**Choice of uniaxial strain along z to reach a specified energy above the undeformed crystal for AgInTe2 (chalcopyrite)**

The question addressed here is which uniaxial strain along z gives AgInTe2 (chalcopyrite) an energy above the undeformed crystal of 1.4 meV/atom, to within 0.3 meV/atom. Runs are carried out with LDA in the unnamed code. The available runs are restricted to -3, -2.25, -1.5 and -0.75 %.

Run one is made at -0.75 % and gives 0.3 meV/atom.

It is known that the energy rises as the crystal is deformed further. With the present value too low, the search therefore moves to -1.5 %, which returns 1.4 meV/atom. The target is reached to within tolerance, and the search ends.